We want to find the biaxial strain in the (001) plane at which Pt2Si (I4/mmm) attains a c-axis Drude plasma energy of 8.231 eV, to within 0.200 eV. This is done with a series of calculations using PBEsol in VASP. The calculations, however, can only be carried out at -3, -1.5, 0, +1.5 and +3 %, and at no other settings.

The search opens with a run at 0 %, and the result is 9.136 eV. The result is too high, but a single run leaves the direction open. A second calculation at +3 % gives 5.936 eV. A linear estimate from the last two runs places the target at roughly +0.8 %, so the next run is at the nearest available setting, +1.5 %. It gives 8.300 eV. With this result inside the tolerance, the search stops, having taken three runs in total.